## BN (P-6m2): matching a target band gap by varying the share of B replaced by Al

We searched for the share of B replaced by Al that gave BN (P-6m2) a band gap of 2.2 eV, within 0.1 eV. The calculations used rev-vdW-DF2 in Quantum ESPRESSO 7.5. Runs were possible only at 0, 16.7, 66.7, 83.3 and 100 %.

At 100 %, the first run gave 1.8 eV. The first run had used the setting at one end of the range. Its result was too low. Only settings on one side were left. The next was 83.3 %. It gave 2.2 eV. That fell within the tolerance. No further run was needed.